The task is to identify which of 12 crystals of space group P3m1 has an elastic constant C44 of 37.46 GPa, within 2.00 GPa. The elastic constant C44 is calculated for one candidate at a time with SevenNet-0 in SevenNet. The candidates and their volume per atom, as obtained in earlier calculations, are listed in the table below.

| candidate | volume per atom (Å³) |
|---|---|
| ZrNb2Mn8Al | 13.32 |
| Zn3BeS4 | 18.86 |
| Si3Sn2C5 | 12.83 |
| Ti2NbAlC2 | 13.14 |
| In2BAs3 | 23.75 |
| Ta2Cu3Ag | 15.48 |
| MgZn5Cd2Se8 | 25.59 |
| Y3AlIn2N6 | 16.49 |
| NbW2CN2 | 10.77 |
| InCoNi | 13.97 |
| Ge11C | 21.36 |
| NiCu3PtIr | 13.19 |

Among crystals of space group P3m1, a larger volume per atom has in earlier results mostly gone with a lower elastic constant C44. The choice of candidates is guided accordingly. A first calculation, for Ge11C, gives 21.40 GPa. To raise the result, the next crystal has a smaller volume per atom: Zn3BeS4, at 18.86 Å³. Its calculation gives 28.76 GPa. A straight line through the last two results puts the target at a volume per atom of about 15.90 Å³. Of the remaining candidates, Ta2Cu3Ag comes nearest (15.48 Å³), and it gives 38.06 GPa. This is the crystal in question, and no further candidates are examined.